Which pressure gives Zr2Ti2NbN5 (Immm) the wanted density

Runs with PBEsol in VASP are used to locate the pressure at which the density of Zr2Ti2NbN5 (Immm) equals 7.19 g/cm³, within 0.03 g/cm³. Runs can be set up at 0, 4, 8 and 16 GPa. Intermediate settings are not possible.

At 0 GPa the first run gives 6.91 g/cm³.
So far the value is too low. The next run uses 4 GPa, chosen because pressure raises the density. It gives 7.00 g/cm³.
A straight line through the last two runs reaches the target at about 12.4 GPa. Nearest available setting 16 GPa: 7.26 g/cm³.
Bracket 4 GPa to 16 GPa. Intermediate run at 8 GPa: 7.09 g/cm³.
8 GPa and 16 GPa are adjacent settings. The target 7.19 g/cm³ lies between their results, but neither is within tolerance. Closest: 16 GPa, with 7.26 g/cm³. Linear interpolation between the two reaches the target at about 12.7 GPa.